At which biaxial strain in the (0001) plane does the minimum direct gap of Si7SnC8 (R3m) reach 2.474 eV, within 0.010 eV? Runs with GFN1-xTB in tblite answer this. The crystal structures were relaxed beforehand with r2SCAN. Only the settings -1, 0, +1 and +2 % are available for calculation, and no values in between can be run.

A first run at +1 % yields 2.491 eV.

Since the result is too high and a single run says nothing about direction, +2 % is tried next. The result is 2.527 eV.

Wrong direction. Going to the other side, at 0 %, the result is 2.443 eV.

No available setting meets the tolerance. The target of 2.474 eV falls between the results of the adjacent settings 0 % and +1 %, with +1 % the closer at 2.491 eV. By linear interpolation the target would be reached at about +0.6 %.